# Tuning the density of MgZnO2 (C2/m) by strain along [100] under uniaxial stress

Calculations with PBEsol in Quantum ESPRESSO 7.5 determine the strain along [100] under uniaxial stress at which the density of MgZnO2 (C2/m) comes to 5.389 g/cm³, within 0.005 g/cm³. Runs are available only at -3.6, -2.4, -1.2 and 0 %.

Starting at -2.4 % gives a value of 5.361 g/cm³. It is known that stretching a crystal usually lowers its density. The value so far being too low, -3.6 % was chosen next and gave 5.392 g/cm³.

This meets the target of 5.389 g/cm³ within the tolerance, and the search stops after two runs. The runs, interpolated, put exactly 5.389 g/cm³ at about -3.48 %.